# Adjusting strain along [100] under uniaxial stress to reach a target volume per atom for NiRuSiGe (Pmn2_1)

The task is to find the strain along [100] under uniaxial stress at which NiRuSiGe (Pmn2_1) has a volume per atom of 13.44 Å³, to within 0.01 Å³. I use PBEsol in CP2K 2026.2 for the runs. Calculations can be run at -3, -2, -1 and 0 %, but not at values in between or beyond these.

The first run, at 0 %, gives 13.50 Å³. At this point the result was too high. It is known that stretching a crystal usually gives it more volume, so the next run used −2 % and gave 13.38 Å³. The straight line through the last two results crosses the target at about −1.0 %. At the nearest setting, −1 %, I get 13.44 Å³. So the answer is −1 %, with 13.44 Å³, found in three runs.